### Searching crystals that contain molybdenum for a wanted formation energy

Among 9 crystals that contain molybdenum, we want one whose formation energy is -0.22 eV/atom, within 0.02 eV/atom. The formation energy comes from PET-OMat-S calculations in UPET, one crystal at a time.

For each candidate, the mean nearest-neighbour distance is known from earlier work. Here are the values.

```json
[
  {"candidate": "Ti2Mo2CN", "structure": "I-4m2", "mean nearest-neighbour distance (Å)": 2.022},
  {"candidate": "Ti2VMoSi8", "structure": "P4/mmm", "mean nearest-neighbour distance (Å)": 2.603},
  {"candidate": "FeMoBiP", "structure": "Pm", "mean nearest-neighbour distance (Å)": 2.449},
  {"candidate": "TaNbMo2", "structure": "Heusler", "mean nearest-neighbour distance (Å)": 2.800},
  {"candidate": "Mo3As2P", "structure": "P-62c", "mean nearest-neighbour distance (Å)": 2.519},
  {"candidate": "TiCo2MoSi2", "structure": "Pmc2_1", "mean nearest-neighbour distance (Å)": 2.366},
  {"candidate": "RuMoSiGe", "structure": "Pmm2", "mean nearest-neighbour distance (Å)": 2.573},
  {"candidate": "HfTa2WMo2C6", "structure": "Pm", "mean nearest-neighbour distance (Å)": 2.186},
  {"candidate": "Hf2TiMoN4", "structure": "P4mm", "mean nearest-neighbour distance (Å)": 2.119}
]
```

Earlier results for crystals that contain molybdenum show a pattern. Those with a larger mean nearest-neighbour distance mostly have a higher formation energy. This guides our choice. We start with Hf2TiMoN4. Its formation energy comes out as -1.40 eV/atom. Too low. We move to a larger mean nearest-neighbour distance and choose TaNbMo2, whose mean nearest-neighbour distance is 2.800 Å. The result is -0.14 eV/atom. This is too high. So we pick a crystal with a smaller mean nearest-neighbour distance: Ti2VMoSi8, with 2.603 Å. It gives -0.41 eV/atom. The target was -0.22 eV/atom. Based on the results and the rule behind the search, the mean nearest-neighbour distance of the wanted crystal should lie between 2.603 Å and 2.800 Å. No candidate left to try has a mean nearest-neighbour distance there. The nearest value came from TaNbMo2: -0.14 eV/atom.